# Searching among crystals of two elements for a given density

The task is to find which of 15 crystals of two elements has a density of 6.937 g/cm³, within 0.400 g/cm³. The density is calculated for one candidate at a time, with SevenNet-0 in SevenNet.

The table below gives the mean atomic mass of each candidate, which is already known.

```
candidate  structure  mean atomic mass (u)
LiMg       CsCl type                  15.6
TaC         P6_3/mmc                  96.5
MoC        rock salt                  54.0
HfO2        P4_2/mnm                  70.2
NiRh          P4/mmm                  80.8
RhSb3           Im-3                 117.0
YRh        CsCl type                  95.9
TiS        NiAs type                  40.0
Ni3C            R-3c                  47.0
HfSi2           Cmcm                  78.2
SnO2           I-42d                  50.2
TiMn2       P6_3/mmc                  52.6
NiPt       CsCl type                 126.9
TiO2          P6_422                  26.6
LiC6          P6/mmm                  11.3
```

Earlier results for crystals of two elements show that those with a higher mean atomic mass mostly have a higher density, and we use this to guide the choice of the next candidate. For the first candidate, TiO2, the calculation gives 2.195 g/cm³. Since the result is below the target, we turn to a crystal with a higher mean atomic mass, namely HfSi2 (78.2 u). It gives 7.914 g/cm³. Drawing a straight line through the last two results, we expect the target near a mean atomic mass of 69.4 u. The closest remaining candidate is HfO2 (70.2 u), which yields 9.161 g/cm³. Contrary to the rule of thumb, HfO2 takes us further from the target. The mean atomic mass evidently does not decide everything, and we go on from here. Since the result is above the target, we turn to a crystal with a lower mean atomic mass, namely SnO2 (50.2 u). It gives 3.679 g/cm³. Taking the last two results as points on a straight line places the target at a mean atomic mass near 62.1 u. With 54.0 u, MoC is the nearest remaining candidate. It gives 8.542 g/cm³. The result is too high, so we pick TiMn2, which has a lower mean atomic mass of 52.6 u. Its calculation gives 6.887 g/cm³. The search is thus finished after six runs, since this crystal is the one we set out to find.